For HfNi4As2 (P4_2/mnm), the question was at which thickness of a film with (001) faces its density of states near the Fermi level would equal 0.829 states/eV per atom, to within 0.010 states/eV per atom. Runs with revPBE in SIESTA 5.4.2 were made to answer it. These calculations were based on structures that had earlier been relaxed with PBE. The calculations were restricted to the settings 3.8, 5.6, 7.5 and 9.4 Å, and no other values were accessible.

The search began at 3.8 Å, which gave 1.057 states/eV per atom. At the outermost setting the value was too high. This left the settings on one side only, and of these 5.6 Å was taken next. It gave 0.938 states/eV per atom. The result had moved towards the target but fell short, and the next run, at 9.4 Å, gave 0.824 states/eV per atom. That value was close enough to 0.829 states/eV per atom, and no further runs were made. In total the search took three runs.